### Selection among crystals of space group Fm-3m that contain oxygen by shear modulus

Among 8 crystals of space group Fm-3m that contain oxygen, one with a shear modulus of 126.80 GPa, within 3.00 GPa, is sought. Calculations use MACE-MPA-0 in MACE 0.3.16, one candidate per run.

Formation energy for each candidate, from earlier calculations:

<table>
<tr><th>candidate</th><th>formation energy (eV/atom)</th></tr>
<tr><td>BaSrGe2O6</td><td>-2.2620</td></tr>
<tr><td>Ba2NbBiO6</td><td>-2.5687</td></tr>
<tr><td>LaYAl2O6</td><td>-3.3970</td></tr>
<tr><td>Ca2LiOsO6</td><td>-2.1010</td></tr>
<tr><td>Ba2HfNbO6</td><td>-3.1939</td></tr>
<tr><td>Ba2RuSnO6</td><td>-2.0541</td></tr>
<tr><td>La2ScGaO6</td><td>-3.1478</td></tr>
<tr><td>LiPb2IO6</td><td>-1.1405</td></tr>
</table>

Among crystals of space group Fm-3m that contain oxygen, formation energy and shear modulus mostly move in opposite directions in earlier results: a higher formation energy goes with a lower shear modulus. The search uses this.

First run: Ba2RuSnO6, giving 69.10 GPa. To raise the value, a crystal with a lower formation energy is taken: Ba2HfNbO6, at -3.1939 eV/atom. Its result is 79.75 GPa. The last value is too low. Moving to a lower formation energy, the next candidate is LaYAl2O6, with -3.3970 eV/atom. It gives 127.51 GPa. This crystal satisfies the requirement, so no further candidates are checked. Total: three runs.